Among 14 chlorine-doped crystals, the aim is to find a crystal with a change in volume per atom of 4.9 %, within 0.2 %. Each candidate is calculated in turn, using r2SCAN in the unnamed plane-wave code. For each candidate, the distance to the site's neighbours is known from previous calculations. The values are as follows.

```
candidate    crystal structure                      defect  mean distance to neighbours (Å)
Hf2CN                     C2/m  Cl-doped, cell of 32 atoms                            2.532
Zn2GaAgSe4               I-42m  Cl-doped, cell of 32 atoms                            2.659
CdHgTeS                  P-4m2  Cl-doped, cell of 32 atoms                            2.976
ZrHfC2                    R-3m  Cl-doped, cell of 64 atoms                            2.524
Mg2Cd3Se4S                Imm2  Cl-doped, cell of 30 atoms                            2.769
HfNbCN                     R3m  Cl-doped, cell of 28 atoms                            2.550
Ag2HgGeTe3S                 Cm  Cl-doped, cell of 32 atoms                            2.717
CdCu2SiS4               Pmn2_1  Cl-doped, cell of 32 atoms                            2.876
La2SeS                  P4/mmm  Cl-doped, cell of 32 atoms                            3.121
GeSnSb2Te5                  Cm  Cl-doped, cell of 36 atoms                            3.154
K6Si2O7                 P2_1/c  Cl-doped, cell of 30 atoms                            2.357
BaRuO3                P6_3/mmc  Cl-doped, cell of 30 atoms                            2.394
TaWO4                  P-42_1m  Cl-doped, cell of 24 atoms                            2.410
Zr3GeO8                   Cmmm  Cl-doped, cell of 24 atoms                            2.491
```

The choice is guided by earlier results for chlorine-doped crystals, where the change in volume per atom is mostly smaller when the distance to the site's neighbours is larger.

Beginning with Cl-doped CdHgTeS, the workflow obtains a change in volume per atom of 2.3 %.

This is too low, so the next candidate should have a smaller distance to the site's neighbours. The choice is Cl-doped Zn2GaAgSe4, whose distance to the site's neighbours is 2.659 Å, and it gives 1.2 %.

Contrary to the rule of thumb, Cl-doped Zn2GaAgSe4 lands further from the target, so the distance to the site's neighbours cannot be the only factor. The search goes on. With the last result too low, Cl-doped K6Si2O7 is chosen next for its smaller distance to the site's neighbours of 2.357 Å. Its calculation gives 8.0 %.

Drawing a straight line through the two most recent results places the target near a distance to the site's neighbours of 2.495 Å. The nearest remaining crystal is Cl-doped Zr3GeO8, at 2.491 Å, which yields 5.0 %.

With this value the crystal meets the requirement, and no further candidates need to be calculated.